Which of 9 crystals of space group P-42m has an elastic constant C12 of 43.22 GPa, within 4.00 GPa? The candidates are calculated one by one with PBEsol in Quantum ESPRESSO. Earlier calculations provide the mean nearest-neighbour distance for each candidate, as given in the following table.

```
candidate	mean nearest-neighbour distance (Å)
In4SbAs2P	2.6227
Al4SbAs2P	2.4505
ScAl2InN4	1.9672
AlGa2BN4	1.7415
YAlGa2N4	1.9737
YGa2InN4	2.0355
ScAlGa2N4	1.9424
YAl2GaN4	1.9707
Ga4SbAs2P	2.4395
```

The choice is guided by earlier results for crystals of space group P-42m, in which those with a larger mean nearest-neighbour distance mostly have a lower elastic constant C12.

The first candidate is AlGa2BN4, whose elastic constant C12 comes out as 160.97 GPa. Since the value is too high, a candidate with a larger mean nearest-neighbour distance follows, namely Al4SbAs2P with 2.4505 Å. The calculation gives 52.38 GPa. This is too high, so a crystal with a larger mean nearest-neighbour distance is taken next: In4SbAs2P, whose mean nearest-neighbour distance is 2.6227 Å. It gives 43.22 GPa. This identifies the crystal sought, after three runs.